At what strain along [001] under uniaxial stress does the minimum direct gap of AlGa3SbAs3 (Cm) come to 0.260 eV, within 0.006 eV? To answer this, we ran calculations with LDA in CP2K at a sequence of settings. The structures used here were relaxed beforehand with r2SCAN. Only the settings -1.6, -0.8, 0 and +0.8 % were available for runs, and no values between them have been computed.

Our starting point was 0 %, where the calculation gave 0.208 eV.

As the value fell short of the target and one point could not show the way, we added a run at -0.8 %, which returned 0.260 eV.

Since this is within the tolerance, the search was complete.